Using MACE-MPA-0 in MACE, we searched for the biaxial strain in the (0001) plane at which MoSiC2 (P6_3mc) has a maximum zone-centre phonon frequency without LO shift of 659.81 cm⁻¹, within 3.00 cm⁻¹. Only -2, -1, 0, +1 and +2 % are available as settings for the runs.

At -2 %, the result is 693.60 cm⁻¹. The first run, at one end of the range of settings, gave a value above the target. All remaining settings lay on one side of it. We therefore ran -1 % next, which gave 676.62 cm⁻¹. The linear estimate is 0.0 %. The nearest setting we can use is 0 %. It gives 659.21 cm⁻¹. This meets the target within the tolerance. The search required three runs.

All runs described above are collected in the following table, in order.

\begin{tabular}{lr}
\hline
strain (\%) & max. phonon at Γ, no LO shift (cm⁻¹) \\
\hline
-2 & 693.60 \\
-1 & 676.62 \\
0 & 659.21 \\
\hline
\end{tabular}